We search for the biaxial strain in the (0001) plane that brings the density of ZnPbI4 (P3m1) to 5.938 g/cm³, with a tolerance of 0.020 g/cm³. Each run uses PBE+D3(BJ) in GPAW. The choice of settings is limited to -2.4, -1.2, 0, +1.2 and +2.4 %.

The search begins at 0 %, with a result of 5.997 g/cm³.

It is known that stretching a crystal usually lowers its density. The value so far is too high, so the next run uses +2.4 %, with a result of 5.819 g/cm³.

The linear estimate from the last two runs is about +0.8 %. We use the closest setting, +1.2 %, and get 5.906 g/cm³.

Between the neighbouring settings 0 % and +1.2 % the result passes the target of 5.938 g/cm³, yet neither falls within the tolerance. The closer one is +1.2 %, at 5.906 g/cm³. By linear interpolation the target would be reached at about +0.8 %.

All runs from this section are collected in the following table in the order they were carried out.

| strain (%) | density (g/cm³) |
|---|---|
| 0 | 5.997 |
| 2.4 | 5.819 |
| 1.2 | 5.906 |